Target: a shear modulus of 35.7 GPa, with a tolerance of 1.0 GPa. Candidates: 15 crystals of space group Cmmm that contain cobalt. Each is calculated in turn with EAM in LAMMPS.

The candidates and their mean nearest-neighbour distance, as found in earlier calculations, are these:

```
candidate,mean nearest-neighbour distance (Å)
Fe14CoNi,2.47
Co3Pd,2.59
Al7Co,2.76
Fe2CoPd,2.60
Co2NiPd,2.58
CoNiPdPt,2.55
CoNiPt2,2.60
FeCoNi2,2.50
Co3Ni2Pd5,2.64
FeCoPd2,2.64
Fe5Co3Ni2,2.51
TiFe3Co2,2.47
Co2NiPt,2.55
CoNi2Pt,2.53
CoCu2Ag,2.65
```

We choose candidates with one rule in mind: in earlier results for crystals of space group Cmmm that contain cobalt, those with a larger mean nearest-neighbour distance mostly had a lower shear modulus. The calculation for CoNiPt2, our first candidate, gives a shear modulus of 61.0 GPa. The value is above the target. A larger mean nearest-neighbour distance is therefore sought, and Al7Co (2.76 Å) is calculated next, giving 36.3 GPa. The value is within the tolerance, so the search ends with this crystal after two runs.